Selecting among films with (110) faces by ionisation energy

The search covers 10 films with (110) faces, looking for an ionisation energy of 5.950 eV with a tolerance of 0.100 eV. Each candidate is calculated separately with PBE in VASP. Values of the band gap, known from earlier calculations, are given for each candidate in the table below.

| candidate | crystal structure | film | band gap (eV) |
|---|---|---|---|
| LiCuO(110) | I4/mmm | 18.1 Å | 1.55 |
| Cd3Se2S(110) | Cmc2_1 | 4.2 Å | 2.19 |
| SnSiO4(110) | C222_1 | 15.8 Å | 2.54 |
| LiCl(110) | rock salt | 14.6 Å | 5.20 |
| AlN(110) | zinc blende | 4.7 Å | 1.59 |
| Ga2AsP(110) | Pmc2_1 | 6.9 Å | 1.34 |
| ZrSeS(110) | Imma | 10.7 Å | 0.62 |
| Pb6SeS5(110) | P2/m | 7.4 Å | 0.98 |
| ScAuGe(110) | half-Heusler | 4.4 Å | 0.36 |
| SiSnC2(110) | I-42d | 10.1 Å | 0.54 |

For films with (110) faces, earlier results link a larger band gap with a higher ionisation energy in most cases, which indicates where to look next. First, ZrSeS(110) is calculated, giving an ionisation energy of 5.802 eV. With the result below the target, the search moves to a larger band gap and takes Pb6SeS5(110) (0.98 eV), which gives 5.091 eV. Against the rule of thumb, the value for Pb6SeS5(110) is further from the target than before. The band gap is therefore not all that counts, and further candidates follow. The next candidate, Cd3Se2S(110), has a larger band gap of 2.19 eV, chosen because the last result was too low. Its result is 5.994 eV. This is the crystal sought, and the search ends.